This section describes a search among 10 crystals of space group P4/mmm for a formation energy of −2.49 eV/atom, allowing 0.10 eV/atom. Candidates are calculated one at a time with r2SCAN in GPAW 26.7.0.

We begin from the mean nearest-neighbour distance of the candidates, taken from earlier calculations and given in the table that follows.

```
candidate   mean nearest-neighbour distance (Å)
K2ZrMoO6                                   2.13
CaCrO2                                     2.10
NiRu                                       2.58
Al5Mo3                                     2.69
NbMoC2                                     2.21
Ta2CuRu                                    2.71
Zn2TeSe                                    2.76
NiRuSi2                                    2.46
ZrTaC2                                     2.28
Cd3PtTeSe3                                 2.80
```

To guide the choice, we rely on earlier results for crystals of space group P4/mmm: in these, a larger mean nearest-neighbour distance is mostly found together with a higher formation energy.

Starting with Zn2TeSe, we obtain a formation energy of −0.34 eV/atom. Since the value is too high, we choose K2ZrMoO6, which has a smaller mean nearest-neighbour distance of 2.13 Å. The calculation yields −2.56 eV/atom. The result agrees with the target within the tolerance, so the search ends with this crystal.